## Step by step: reaching a chosen mean nearest-neighbour distance in Al2SbAs (P3m1) by changing the biaxial strain in the (0001) plane

At which biaxial strain in the (0001) plane does the mean nearest-neighbour distance of Al2SbAs (P3m1) reach 2.520 Å, within 0.001 Å? We answer this with calculations using PBEsol in VASP. Runs are available at -3, -2, -1 and 0 % and at no other settings.

A first calculation at -2 % yields 2.502 Å.

Our current value is too low. Because stretching a crystal usually moves its atoms apart, the next run uses 0 %, and the result is 2.520 Å.

This lies within the tolerance, so we are done.